To see where the Drude plasma energy of Cu (fcc) comes to 9.17 eV within 0.01 eV, I varied the pressure and calculated each case with PBE in Elk. The structures themselves come from an earlier relaxation with PBEsol. Any run I do has to be at one of 0, 3, 6, 9 and 12 GPa, as no other settings are possible.

The first calculation was at 0 GPa. It came out at 9.09 eV. The value from my first run was too low, and that run had used the last setting available in that direction. That left one side only, so I tried 3 GPa and got 9.16 eV. This meets the target of 9.17 eV within the tolerance, and I ended the search after two runs.